Which of 10 films that contain nitrogen has an ionisation energy of 6.73 eV, within 0.10 eV? The ionisation energy is calculated with PBEsol in Quantum ESPRESSO 7.5, one candidate at a time. The table below collects the mean nearest-neighbour distance of the candidates, as found in earlier calculations.

| candidate | crystal structure | film | mean nearest-neighbour distance (Å) |
|---|---|---|---|
| Hf2N2O(001) | C2/c | 9.6 Å | 2.023 |
| Sr2IN(11-20) | R-3m | 7.9 Å | 2.640 |
| Ge2N2O(010) | Cmc2_1 | 8.7 Å | 1.772 |
| TaNO(100) | P2_1/c | 4.9 Å | 1.954 |
| ScInN2(11-20) | R-3m | 8.1 Å | 2.177 |
| MgSiN2(100) | Pna2_1 | 10.6 Å | 1.782 |
| YSc4N5(110) | I4/m | 15.3 Å | 2.150 |
| Sc2AlIn3N6(010) | – | 10 Å, N at the surface | 2.120 |
| LiMgN(101) | – | 12 Å, Li at the surface | 2.086 |
| BN(110) | zinc blende | 14.0 Å | 1.534 |

Since earlier results for films that contain nitrogen show that those with a larger mean nearest-neighbour distance mostly have a lower ionisation energy, the mean nearest-neighbour distance of each candidate offered a guide to where its ionisation energy would lie.

The first result is that of Sc2AlIn3N6(010): 4.00 eV.

The result lies below the target. The next candidate therefore has a smaller mean nearest-neighbour distance: BN(110), at 1.534 Å, which gives 6.74 eV.

This crystal is the one that was looked for, and the search ends after two runs.